Which of 14 crystals that contain copper has an elastic constant C12 of 78 GPa, within 5 GPa? To find out, we calculate the elastic constant C12 for one candidate after another with MACE-MPA-0 in MACE. For each candidate, the volume per atom is known from earlier work, and the table below summarises it.

```
candidate    structure  volume per atom (Å³)
Zr3Al3NiCu2      P-62m                 16.43
Al6CuIr          P-6m2                 15.45
TaCu              R-3m                 15.27
Cu4Te2SeS         P3m1                 22.45
MnNi4Cu3        I4/mmm                 11.70
Zn5CuO6           P3m1                 12.32
TiCu2O4         spinel                 10.73
CoCu5            P-3m1                 11.82
AlNiCu            P3m1                 12.43
Ta2CuAgO6          R32                 11.91
Al3NiCuRu         P3m1                 12.94
TlCuSe2          P-4m2                 26.65
Al2GaCu2          P3m1                 14.97
CuTeCN             R3m                 23.89
```

Since earlier results for crystals that contain copper show that those with a larger volume per atom mostly have a lower elastic constant C12, we let the volume per atom guide which candidate comes next.

For Al6CuIr, the first candidate, the calculation yields 160 GPa. The target lies below this value. The next crystal should have a larger volume per atom, and CuTeCN, at 23.89 Å³, is chosen. Its result is 26 GPa. Drawing a straight line through the two latest results suggests a volume per atom of roughly 20.61 Å³. The closest remaining crystal is Cu4Te2SeS, at 22.45 Å³, which yields 49 GPa. Below target. A candidate with a smaller volume per atom is taken: Zr3Al3NiCu2, volume per atom = 16.43 Å³, giving 75 GPa. For Zr3Al3NiCu2 we obtain 75 GPa, close enough to 78 GPa, and the search stops after four runs.